### Finding the share of As replaced by P that gives AlAs (zinc blende) a chosen mean nearest-neighbour distance

For AlAs (zinc blende), we search for the share of As replaced by P that brings the mean nearest-neighbour distance to 2.4200 Å, allowing a deviation of 0.0050 Å. All runs use PBE in Quantum ESPRESSO. Only the following settings are available for runs: 0, 25, 50, 75 and 100 %.

The run at 100 % comes first and gives 2.3839 Å. An initial calculation at the limit of the range gave a value below the target. Only settings in one direction are therefore left, and 75 % follows with 2.4011 Å. The linear estimate from the last two runs is about 48 %. The nearest setting we can use is 50 %, and it yields 2.4180 Å. Since this is within the tolerance, the search is finished after three runs.